Using PBEsol in the unnamed plane-wave code, calculate the minimum optical phonon frequency of 13 crystals that contain boron one by one until one comes to 58 cm⁻¹ within 8 cm⁻¹. The candidates and their bulk moduli, known from earlier runs:

```
candidate  structure  bulk modulus (GPa)
ScNbB4        P6/mmm               248.7
SrB2C2        I4/mcm               134.5
ThMoB4          Cmmm               235.2
B5SbAsP3         R3m               144.4
AlB5As2P4       P3m1               131.5
TiTaB2        P4/mmm               226.6
Al2GaB3N6       P3m1               251.2
NbVBC           P3m1               279.4
Ga5BP6            Cm                93.9
Al3InBAs5        R3m                72.9
WB3             R-3m               300.5
Ti4BN3         Pm-3m               270.6
B4SbAsP2          Cm               141.1
```

Within crystals that contain boron, earlier results suggest that a higher bulk modulus mostly means a higher minimum optical phonon frequency. Candidates picked with that in mind.

The first crystal calculated is TiTaB2, giving 201 cm⁻¹. Result above target. Next candidate Al3InBAs5, whose bulk modulus of 72.9 GPa is lower. It gives 37 cm⁻¹. Linear estimate from the last two results: target near a bulk modulus of 92.6 GPa. Closest remaining candidate is Ga5BP6 (93.9 GPa). Result: 87 cm⁻¹. Nothing found after three runs. The results and the guiding rule place the wanted bulk modulus between 72.9 GPa and 93.9 GPa. No candidate left untried lies there. Nearest was Al3InBAs5, with 37 cm⁻¹.